### Target mean nearest-neighbour distance of HfTi2N2O (I4mm): scan in biaxial strain in the (001) plane

Target: mean nearest-neighbour distance of HfTi2N2O (I4mm) equal to 2.074 Å (tolerance 0.001 Å). Varied: biaxial strain in the (001) plane. Method: LDA, VASP. Runs exist for -4.5, -3, -1.5 and 0 % only. Other settings are not covered.

Run 1: 0 %, result 2.078 Å. The current value is too high. Since stretching a crystal usually moves its atoms apart, the next setting is -1.5 %, which gives 2.074 Å. The result matches 2.074 Å within the tolerance. The search ends after two runs.